To determine at which biaxial strain in the (001) plane the mean nearest-neighbour distance of InB3N4 (P-43m) comes to 1.7087 Å (within 0.0006 Å), we performed a series of PBEsol calculations with Quantum ESPRESSO 7.5. Runs can be carried out only at -0.75, 0, +0.75 and +1.5 %, with no intermediate settings.

The first run, at 0 %, gives 1.7034 Å.

So far the value is too low. It is known that stretching a crystal usually moves its atoms apart, and the search therefore continues with +0.75 %, for which we obtain 1.7061 Å.

From a straight line through the last two points, the target should lie at roughly +1.47 %. The run at +1.5 %, the nearest setting available, yields 1.7089 Å.

This value is within the tolerance, so the search ends after three runs.